For GaAs (zinc blende), the question is which share of Ga replaced by In brings the lattice parameter a to 6.20 Å, within 0.02 Å. Runs with PBE in CP2K 2026.2 settle it. We are restricted to the settings 0, 25, 50, 75 and 100 %, since these are the only ones for which calculations can be run.

We begin at 25 % and obtain 5.88 Å.
The value is too low. Since one run alone does not show which way to go, we make a second at 75 %, which gives 6.10 Å.
Drawing a straight line through the last two results, we expect the target at about 98 %. The closest setting we can use is 100 %. It gives 6.21 Å.
The target of 6.20 Å is thus met within the tolerance, and the search ends.